# Determination of the share of Se replaced by Te required for a target band gap in As2Se3 (single layer)

The share of Se replaced by Te at which the band gap of As2Se3 (single layer) reaches 1.6 eV, within 0.1 eV, was determined from GLLB-SC calculations performed with GPAW 26.7.0. The structures used here were obtained from a preceding relaxation with PBEsol. The available settings are restricted to 0, 16.7, 50 and 100 %.

A first run at 16.7 % gave 2.4 eV. The first result is above the target, so a second point at 50 % was calculated to find the direction of change. A value of 1.9 eV was obtained.

Since the previous change was insufficient though correct in direction, the next run was made further on, at 100 %, yielding 1.5 eV. This is within the tolerance, and the search was therefore ended. Interpolation between the runs places a value of exactly 1.6 eV at about 87.5 %.